We want to find the share of Mg replaced by Zn at which the density of MgO (rock salt) reaches 6.2 g/cm³, within 0.2 g/cm³. We answer this with calculations using SCAN in GPAW 26.7.0. Only the following settings are possible for the runs: 0, 25, 50, 75 and 100 %.

At 25 %, the first run gives 4.5 g/cm³. The value is too low. With only one run, we do not know which direction helps. We try 75 % next and get 6.2 g/cm³. So the target of 6.2 g/cm³ is met within the tolerance. It took two runs.